**Setting the band gap of PbTe (rock salt) by varying the thickness of a film with (110) faces**

Which thickness of a film with (110) faces gives PbTe (rock salt) a band gap of 1.08 eV, allowing 0.02 eV? The answer comes from calculations with r2SCAN, run in VASP. All calculations start from structures that had been relaxed with PBE. Runs can only be done at 4.6, 9.3, 13.9 and 18.6 Å. Nothing in between is available.

A first run at 9.3 Å gives a value of 1.21 eV. With the value too high and no trend from one run, the next calculation at 18.6 Å gives 1.07 eV. The target of 1.08 eV is met within the tolerance, and the search finishes after two runs.